For TaWMo2P4 (Pmm2), the share of P replaced by B is sought at which the lattice parameter a comes to 3.199 Å, within 0.003 Å. Each run is a calculation with r2SCAN in VASP 6.6.1. The set of settings at which calculations were possible is limited to 0, 6.25, 12.5 and 25 %.

The first calculation, at 0 %, gives 3.212 Å. A value that is too high at an extreme setting leaves only one direction open. Accordingly, 12.5 % was examined next, and it gave 3.191 Å.

On a linear estimate from the last two points, the target should be reached at roughly 7.7 %. At 6.25 %, the nearest setting available, the calculation gives 3.198 Å. Since this agrees with the target of 3.199 Å to within the tolerance, the search concludes after three runs.